Which of 13 crystals of the Cu3Au type has a maximum zone-centre phonon frequency without LO shift of 254.3 cm⁻¹ within 4.0 cm⁻¹? The maximum zone-centre phonon frequency without LO shift is calculated with PET-OMat-S in UPET, one candidate at a time. The mean atomic mass of each candidate is already known:

```
candidate  mean atomic mass (u)
AgMo3                        99
Fe3Sn                        72
AlNi3                        51
Ga3Rh                        78
Ni3Pt                        93
InFe3                        71
AlPt3                       153
ScIr3                       155
AlPd3                        87
LuPd3                       124
YAl3                         42
CrIr3                       157
TaCo3                        89
```

Since earlier results for crystals of the Cu3Au type show that a higher mean atomic mass mostly goes with a lower maximum zone-centre phonon frequency without LO shift, the choice follows this trend.

We start with CrIr3, whose maximum zone-centre phonon frequency without LO shift comes out as 176.9 cm⁻¹. Being too low, the result calls for a lower mean atomic mass. Ni3Pt, with 93 u, gives 254.7 cm⁻¹. It is thus the crystal sought, identified after two runs.